The minimum direct gap of BaSe (rock salt) as a function of strain along [111] under uniaxial stress

At which strain along [111] under uniaxial stress does the minimum direct gap of BaSe (rock salt) come to 2.31 eV, within 0.01 eV? We answer this with rev-vdW-DF2 calculations in CP2K. Runs are available at -3, -2, -1 and 0 % and at no other setting.

Our first run uses -2 % and returns 2.26 eV.

Since the value falls short of the target and one run gives no direction, we add a run at -3 %. It returns 2.23 eV.

A straight line through the two latest points meets the target near -0.3 %. At 0 %, the closest available setting, we obtain 2.31 eV.

The value is close enough to the target, so the search concludes after three runs.